Which of 12 crystals of four elements had a formation energy of -1.394 eV/atom, within 0.100 eV/atom? The formation energy was calculated for one candidate at a time with PBEsol in VASP. The mean atomic mass was already known for every candidate, as the table below lists.

```
candidate    structure  mean atomic mass (u)
K2ZrWSe6        P4/mmm                    83
SrAsNO2         P4/mmm                    42
TaNbAl12W2        Pmmm                    60
CaHfAg7Hg3          Pm                   131
Sr3ZrHf2O9        Cmmm                    57
SrCuPbO4          I4mm                    60
Sc2AlGaN4         Imm2                    30
LiZnInS2         I-4m2                    50
Au2GePbSe4         I-4                   124
Mg2VBO6             R3                    21
Sr4ZrHf3O12       P4/m                    58
CaNi4Si2Pb       P-6m2                    67
```

For crystals of four elements, earlier results suggested that a higher mean atomic mass usually meant a higher formation energy, so the search followed that lead. First came TaNbAl12W2, and its formation energy turned out to be -0.243 eV/atom. With the result too high, the next pick was Sc2AlGaN4, whose mean atomic mass was lower at 30 u. It gave -1.332 eV/atom. That was close enough to -1.394 eV/atom, so this crystal was the one the search had been looking for. It took two runs.